### Selecting from crystals that contain calcium by minimum direct gap

The task is to find, among 8 crystals that contain calcium, the one with a minimum direct gap of 4.76 eV within 0.20 eV. Calculations with PBEsol in GPAW 26.7.0 treat the candidates one by one. Earlier calculations give the formation energy of each candidate, as the following table lists.

| candidate | structure | formation energy (eV/atom) |
|---|---|---|
| BaCa2As2 | Cmc2_1 | -1.138 |
| CaMg2P2 | P-3m1 | -0.977 |
| Ca2SnO4 | Pbam | -2.580 |
| Ca2TiSnO6 | I4/m | -2.744 |
| Ca2PbF6 | P-3m1 | -3.382 |
| CaCl2 | Pnnm | -2.464 |
| CaMoS4 | I4_1/a | -0.876 |
| Ca6Bi3Br2Cl | P31m | -1.343 |

In earlier results for crystals that contain calcium, the minimum direct gap is mostly smaller when the formation energy is higher. The candidates are chosen with this in mind. Starting with Ca2SnO4, the search obtains 2.87 eV. That is too low, so the next candidate has a lower formation energy: Ca2PbF6, with a formation energy of -3.382 eV/atom. It gives 4.86 eV. The crystal therefore fits the target, which ends the search.